The aim of this search is to find the biaxial strain in the (001) plane at which the minimum direct gap of AlSb (zinc blende) reaches 1.542 eV, within 0.020 eV. Each setting is checked by a calculation with SCAN in VASP 6.6.1. No runs can be made between the listed settings, which are 0, +1, +2 and +3 %.

The search begins at +1 %, where the calculation gives 1.682 eV. The value lies above the target. Since one run alone does not reveal the direction, a second run is made at +3 %, which gives 1.381 eV. Following a straight line through the previous two runs, the target should lie near +1.9 %. The nearest setting that can be used is +2 %, and it yields 1.530 eV. Since the result falls inside the tolerance, the search is complete after three runs.